# Search among crystals of three elements for a prescribed maximum zone-centre phonon frequency without LO shift

Calculations with PET-OMat-S in UPET were performed for one candidate at a time, to identify which of 15 crystals of three elements has a maximum zone-centre phonon frequency without LO shift of 280.95 cm⁻¹ within 20.00 cm⁻¹.

Earlier calculations give the following values of the bulk modulus for the candidates.

```
candidate   structure  bulk modulus (GPa)
Hf3CN2          P-3m1                 244
CoRuSi2          P4mm                 198
Si4GeSn5         Imm2                  50
MnZnF6          Fm-3m                  84
SiGe4Sn          Imm2                  54
CdAg2Au          P3m1                  86
HfMoN2          P-3m1                 274
Cu2AgSb         P-6m2                  86
LiMgSb         P6_3mc                  30
Ta3NbSi4         Pmm2                 173
Fe2CoNi2          R3m                 164
Cd7HgSe8         P3m1                  44
Li18Ga5Si3       P3m1                  31
TaCrN2          P-6m2                 266
Al6AsN5          P31m                 155
```

The choice of candidates relied on earlier results for crystals of three elements, in which the maximum zone-centre phonon frequency without LO shift is mostly higher where the bulk modulus is higher. The search starts with Cd7HgSe8, which gives 183.38 cm⁻¹. This is below the target, so a crystal with a higher bulk modulus was chosen next: CdAg2Au, whose bulk modulus is 86 GPa. It gives 152.71 cm⁻¹. Against the rule of thumb, CdAg2Au lies further from the target. Other factors than the bulk modulus evidently matter. The search continues. To raise the result, a candidate with a higher bulk modulus was selected: Fe2CoNi2, with 164 GPa. It gives 282.92 cm⁻¹. The result matches the target of 280.95 cm⁻¹ within the tolerance, so this is the crystal sought.